## Matching a wanted elastic constant C13 among crystals of space group R3m

Among 10 crystals of space group R3m, we look for one with an elastic constant C13 of 95 GPa, within 3 GPa. The elastic constant C13 is calculated with MACE-MPA-0 in MACE 0.3.16 for one candidate after another. We start from values of mean nearest-neighbour distance that were already calculated for every candidate:

| candidate | mean nearest-neighbour distance (Å) |
|---|---|
| Li4Au2SiSn | 2.6300 |
| Zn4SnO5 | 2.0331 |
| AlGa3Sb2As2 | 2.5518 |
| Sn4Te3S5 | 2.7008 |
| NiCu2Ag | 2.5607 |
| AlGa7As6N2 | 2.2850 |
| SrMgSO | 2.5058 |
| Sc3ZnGaCdO8 | 2.0634 |
| HfTi2Ta2N5 | 2.1725 |
| GeS | 2.5584 |

We let earlier results for crystals of space group R3m guide the choice. In those, a larger mean nearest-neighbour distance mostly came with a lower elastic constant C13.

We begin with NiCu2Ag, for which the calculation gives 75 GPa.

We fall short of the target, so the next candidate is SrMgSO, with a smaller mean nearest-neighbour distance of 2.5058 Å. Its result is 43 GPa.

Contrary to the rule of thumb, SrMgSO took us further from the target. The mean nearest-neighbour distance is evidently not the only factor, so we carry on. We fall short of the target, so the next candidate is AlGa7As6N2, with a smaller mean nearest-neighbour distance of 2.2850 Å. Its result is 46 GPa.

This is too low, so we turn to a crystal with a smaller mean nearest-neighbour distance: Sc3ZnGaCdO8, whose mean nearest-neighbour distance is 2.0634 Å. It gives 95 GPa.

This is the crystal we were looking for, and the search ends here after four runs.